The task is to find which of 8 crystals of space group P-42m has an elastic constant C13 of 139 GPa, within 4 GPa. The elastic constant C13 is calculated for one candidate at a time with PET-OMAD-S+D3(BJ) in UPET 0.3.1.

Earlier calculations have already provided the formation energy of these candidates. They are listed here.

\begin{tabular}{lr}
\hline
candidate & formation energy (eV/atom) \\
\hline
GaInB2N4 & -0.406 \\
ScAl2GaN4 & -1.320 \\
YAl2GaN4 & -1.190 \\
Ga4SbAs2P & -0.214 \\
Y2GaInN4 & -0.911 \\
In4SbAs2P & -0.077 \\
ScAl2InN4 & -1.168 \\
YScAl2N4 & -1.472 \\
\hline
\end{tabular}

To choose the next candidate, the workflow relies on earlier results for crystals of space group P-42m: in these, a higher formation energy mostly comes with a lower elastic constant C13. For the first candidate, Ga4SbAs2P, the calculation gives 52 GPa. The result is below the target. We move to a crystal with a lower formation energy, YAl2GaN4 at -1.190 eV/atom, and obtain 147 GPa. A straight line through the last two results puts the target at a formation energy of about -1.108 eV/atom. Of the candidates left, ScAl2InN4 comes nearest (-1.168 eV/atom), and it gives 140 GPa. Since this matches 139 GPa within the tolerance, the search ends with this crystal.